Which of 8 crystals of the Cu3Au type has a transverse speed of sound of 2.58 km/s, within 0.07 km/s? We calculate the transverse speed of sound with PBE in VASP, one candidate at a time. From earlier calculations we already know the volume per atom of every candidate, as the following table shows.

```
candidate  volume per atom (Å³)
ZrAl3                     17.28
LuTl3                     26.89
LuGa3                     18.78
LuIn3                     24.61
LuAl3                     18.42
ZrZn3                     16.90
Pd3Ir                     14.99
LaSn3                     27.99
```

We can use a trend from earlier results for crystals of the Cu3Au type: those with a larger volume per atom mostly show a lower transverse speed of sound.

1. The first candidate is LuIn3, and its transverse speed of sound comes out as 1.62 km/s.
2. The value is too low. LuGa3, whose volume per atom is smaller at 18.78 Å³, comes next and gives 2.10 km/s.
3. Since the result is below the target, the next candidate should have a smaller volume per atom. We choose ZrZn3 (16.90 Å³), which gives 2.54 km/s.

That is within the tolerance, so the search ends with this crystal.